### Which of the crystals with the cubic perovskite structure has the wanted net spin moment per atom

Here is how I searched 11 crystals with the cubic perovskite structure for a net spin moment per atom of 0.69 μB, within 0.02 μB. The runs used PBEsol in the unnamed code, one candidate at a time. These are the volumes per atom from earlier calculations, one per candidate.

```
candidate  volume per atom (Å³)
SrFeO3                    10.84
LaCrO3                    11.38
TiBiO3                    12.05
PrVO3                     10.99
BiFeO3                    10.94
BaFeO3                    11.74
RuBiO3                    12.10
BaMnO3                    11.69
RuPbO3                    12.13
SrRuO3                    11.94
CaRuO3                    11.56
```

Among crystals with the cubic perovskite structure, a larger volume per atom mostly goes with a smaller net spin moment per atom. That guides the choice here.

1. SrRuO3 came first, with a result of 0.29 μB.
2. That falls short. A crystal with a smaller volume per atom should help, so I ran PrVO3, whose volume per atom is 10.99 Å³. It gave 0.51 μB.
3. The result was below the target. So I went to a smaller volume per atom and chose SrFeO3 (10.84 Å³). That gave 0.68 μB.

SrFeO3 comes out at 0.68 μB, which meets the target. That took three runs.